The aim here is to find the biaxial strain in the (111) plane at which CoGe (P2_13) has a volume per atom of 12.752 Å³ to within 0.020 Å³. We address this with PET-OMat-S in UPET. Runs are available at -0.75, 0, +0.75 and +1.5 % and at no other settings.

Our first calculation was done at 0 %. It yields 12.492 Å³. The value so far is too low. Since stretching a crystal usually gives it more volume, the next run moved to +1.5 %, which gave 12.741 Å³. That result lies within the tolerance, and no further runs were needed. The search took two runs in total.